Goal: a minimum direct gap of 0.803 eV, within 0.200 eV, among 13 crystals that contain aluminium. Method MS2, program VASP, one crystal per run. Relaxation was done separately, with PBE. Table of candidates with mean atomic mass, known in advance:

<table>
<tr><th>candidate</th><th>structure</th><th>mean atomic mass (u)</th></tr>
<tr><td>Sc4Al2InN7</td><td>I4mm</td><td>32</td></tr>
<tr><td>Ca3Al2N4</td><td>C2/c</td><td>26</td></tr>
<tr><td>Al7InN8</td><td>P3m1</td><td>26</td></tr>
<tr><td>LaYAl2O6</td><td>R32</td><td>38</td></tr>
<tr><td>AlN</td><td>wurtzite</td><td>20</td></tr>
<tr><td>YAlSi2O7</td><td>C2</td><td>26</td></tr>
<tr><td>BaTiAl2O6</td><td>R32</td><td>34</td></tr>
<tr><td>Al3GaB2P6</td><td>Cm</td><td>30</td></tr>
<tr><td>ScAlIn2N4</td><td>P4mm</td><td>45</td></tr>
<tr><td>Al2GaInO6</td><td>Cm</td><td>33</td></tr>
<tr><td>ScAlO3</td><td>Pnma</td><td>24</td></tr>
<tr><td>Al3InP4</td><td>R3m</td><td>40</td></tr>
<tr><td>Al2Ga3Sb2As3</td><td>I-4m2</td><td>73</td></tr>
</table>

Guide for the search: in earlier results for crystals that contain aluminium, minimum direct gap mostly falls as mean atomic mass rises, a higher mean atomic mass going with a smaller minimum direct gap.

Run 1, Al3InP4: minimum direct gap 2.440 eV.

Too high, so the search moves to a higher mean atomic mass. ScAlIn2N4, with 45 u, gives 0.938 eV.

That meets the target of 0.803 eV, so this crystal is the one looked for. Stopped after two runs.